Which of 12 crystals of space group P6/mmm that contain carbon has a density within 0.30 g/cm³ of 4.93 g/cm³? Candidates are calculated one by one with PBE in the unnamed plane-wave code. The mean atomic mass is already known for every candidate and is listed below.

| candidate | mean atomic mass (u) |
|---|---|
| WC4 | 46.38 |
| SiC2 | 17.37 |
| KBe5C2 | 13.52 |
| B3C | 11.11 |
| V2AlC | 35.22 |
| Cd2C | 78.94 |
| Si2C3 | 18.44 |
| SiC2F | 17.78 |
| NbC4 | 28.19 |
| Hf4C3 | 107.14 |
| Hf2C | 123.00 |
| Be3OsC2 | 40.21 |

In earlier results for crystals of space group P6/mmm that contain carbon, the mean atomic mass and the density mostly rise together: a higher mean atomic mass comes with a higher density. This is used to select candidates.

The search starts with Cd2C, which gives 6.92 g/cm³.

Since the value is above the target, a crystal with a lower mean atomic mass is chosen next. This is WC4 (46.38 u), which gives 5.03 g/cm³.

With this result the target of 4.93 g/cm³ is met, and the search stops after two runs.